At which biaxial strain in the (001) plane does the band gap of CsAs4F13 (I-4) reach 6.77 eV, within 0.01 eV? We answer this with calculations using HSE06@PBE in GPAW. All structures had first been relaxed with PBEsol. The properties were then calculated with another method. The available settings are -3, -2, -1 and 0 %. Values between them cannot be run.

We start at 0 %. The result is 6.89 eV. The result of the first run, made at the edge of the range of settings, was above the target. This leaves settings on one side only. Of these, -1 % is run next, with the result 6.86 eV. Continuing in the same direction, we run at -2 %. The result is 6.82 eV. A linear estimate from the last two runs puts the target near -3.3 %. We use the closest available setting, -3 %. It gives 6.77 eV. This is within the tolerance, so the search ends.